## Finding the share of P replaced by As that gives Ga2InP3 (Cm) a chosen mean nearest-neighbour distance

Here we look for the share of P replaced by As at which the mean nearest-neighbour distance of Ga2InP3 (Cm) equals 2.388 Å, within 0.003 Å, based on r2SCAN calculations in VASP 6.6.1. Runs are available only at the following settings: 0, 16.7, 50, 83.3 and 100 %.

The first calculation is done at 83.3 % and comes out at 2.456 Å.
Since the result lies above the target and one run says nothing about the trend, a second run is made at 50 %. It yields 2.424 Å.
The last two runs, joined by a straight line, give an estimate of about 13 %. The next run therefore goes to 16.7 %, the nearest available setting, giving 2.394 Å.
Going the same way a bit further, the run at 0 % gives 2.386 Å.
The result lies within the tolerance, and the search is finished.
An interpolation between the runs puts the point of exactly 2.388 Å at about 4.2 %.

Here is the full list of runs, kept in the order in which they were made.

```
share replaced (%)  mean nearest-neighbour distance (Å)
83.3                                              2.456
50                                                2.424
16.7                                              2.394
0                                                 2.386
```